Sn2Pb2Se3S (I4/mmm): choosing the pressure to reach a target lattice parameter a

We want to find the pressure at which Sn2Pb2Se3S (I4/mmm) has a lattice parameter a of 6.01 Å, give or take 0.01 Å. The runs use PBE in the unnamed code. For this question the available settings are 0, 0.5, 1, 1.5 and 2 GPa. Intermediate values cannot be run.

Our starting point is 0 GPa, which gives 6.09 Å.

The result so far is too high, and pressure usually shortens the lattice parameters. On that basis the search continues with 0.5 GPa, which returns 6.07 Å.

A straight line through the last two runs reaches the target at about 2.00 GPa. The nearest available setting is 2 GPa, which gives 6.01 Å.

This is within the tolerance, so the search ends here.